## Tuning the density of Cu4I3Cl (Cm) by pressure

This section locates, by PET-OMat-S+D3(BJ) calculations in UPET 0.3.1, the pressure for which the density of Cu4I3Cl (Cm) equals 5.70 g/cm³ within 0.01 g/cm³. Calculations are available only at 0, 0.5, 1 and 2 GPa.

The calculation at 0 GPa, the starting point, gives 5.68 g/cm³.

The value so far is too low. Since pressure raises the density, the next run used 0.5 GPa, which gave 5.74 g/cm³.

Neither 0 GPa nor 0.5 GPa reaches 5.70 g/cm³ within the tolerance, although the two neighbouring settings bracket it. A linear fit through both results gives about 0.17 GPa. The best available setting is 0 GPa, with 5.68 g/cm³.